Finding a target isotopically pure lattice thermal conductivity at 300 K among crystals that contain aluminium

Among 14 crystals that contain aluminium, the search looks for one with an isotopically pure lattice thermal conductivity at 300 K of 307 W/(m K) (within 4 W/(m K)). Each candidate is calculated separately with PBEsol in the unnamed plane-wave code. The table below lists the Debye temperature of each candidate, taken from earlier calculations.

\begin{tabular}{lr}
\hline
candidate & elastic Debye temperature (K) \\
\hline
Al6As5P (P3m1) & 393.22 \\
AlGaSbP (P3m1) & 335.75 \\
Al2In2SbP3 (Amm2) & 320.03 \\
Mg2AlAgSe4 (I-42m) & 226.67 \\
Al5InAs6 (C222) & 347.00 \\
Al4GaN5 (I-4) & 823.01 \\
Al2GaInSb4 (P3m1) & 241.30 \\
Sc2AlIn2N5 (R-3m) & 648.78 \\
AlN (wurtzite) & 914.50 \\
AlIn4As5 (R3m) & 255.43 \\
AlGaIn2Sb4 (R3m) & 220.75 \\
AlGaSbAs (P3m1) & 294.98 \\
NbAlO4 (C2/m) & 621.17 \\
Al6SbAs3P2 (P3m1) & 386.06 \\
\hline
\end{tabular}

The choice of candidates is guided by earlier results for crystals that contain aluminium. In these, a higher Debye temperature has mostly come with a higher isotopically pure lattice thermal conductivity at 300 K.

The first candidate is Al5InAs6, and its isotopically pure lattice thermal conductivity at 300 K comes out as 23 W/(m K).

The last result is too low, so a crystal with a higher Debye temperature is next: AlN, whose Debye temperature is 914.50 K. It gives 309 W/(m K).

This is the crystal that was looked for, found after two runs.